# Searching crystals that contain oxygen for a target minimum direct gap

Sought: a crystal among 14 crystals that contain oxygen with a minimum direct gap of 3.338 eV, to within 0.200 eV. Calculations use HSEsol in VASP 6.6.1, one candidate after another. Geometries come from a prior relaxation with PBE.

The table gives the mean atomic mass, already known, for every candidate.

| candidate | structure | mean atomic mass (u) |
|---|---|---|
| CO2 | I-4m2 | 14.67 |
| ScIn3O6 | R3 | 48.54 |
| CuRhO2 | R-3m | 49.61 |
| ZrHfTi2O8 | P-1 | 41.12 |
| ZrHfSn2O8 | Pmmm | 52.93 |
| SrZrFe2O6 | R32 | 38.65 |
| SnO2 | Pbca | 50.24 |
| GePb2O6 | C222 | 64.78 |
| Ba3Ti2PbO9 | Amm2 | 57.26 |
| ZrO2 | rutile | 41.07 |
| TiSiO4 | F-43m | 23.32 |
| TiSnPb2O6 | Fm-3m | 67.70 |
| ZrSiO4 | Pmc2_1 | 30.55 |
| Ba2SrTi3O9 | P4mm | 43.32 |

Within crystals that contain oxygen, mean atomic mass and minimum direct gap mostly move in opposite directions in earlier results, with a higher mean atomic mass giving a smaller minimum direct gap. This guides which candidate comes next.

The first candidate is ZrO2, and its minimum direct gap comes out as 5.112 eV.

That lies above the target. Choosing a higher mean atomic mass leads to ZrHfSn2O8, at 52.93 u, which gives 3.271 eV.

Its result matches the target of 3.338 eV within the tolerance, and the search stops after two runs.